# Target maximum zone-centre phonon frequency without LO shift of Rh3Si2 (P-3m1): determination of the required biaxial strain in the (0001) plane

Sought is the biaxial strain in the (0001) plane at which Rh3Si2 (P-3m1) has a maximum zone-centre phonon frequency without LO shift of 308.25 cm⁻¹, within 3.00 cm⁻¹. Calculations with MACE-MPA-0 in MACE are used. The settings available for runs are limited to -2, -1, 0, +1 and +2 %.

A first run is made at -2 %, giving 368.00 cm⁻¹. The opening run at the outermost setting gave too high a value. The search was accordingly continued on the only side left, with -1 %, for which 353.46 cm⁻¹ was obtained. From a straight line through the last two results, the target is expected at about +2.1 %. The run at +2 %, the nearest possible, gives 307.83 cm⁻¹. With this, 308.25 cm⁻¹ is matched within the tolerance after three runs, and the search is closed.

A complete list of the runs, in chronological order, is given below.

```
strain (%)  max. phonon at Γ, no LO shift (cm⁻¹)
-2                                        368.00
-1                                        353.46
2                                         307.83
```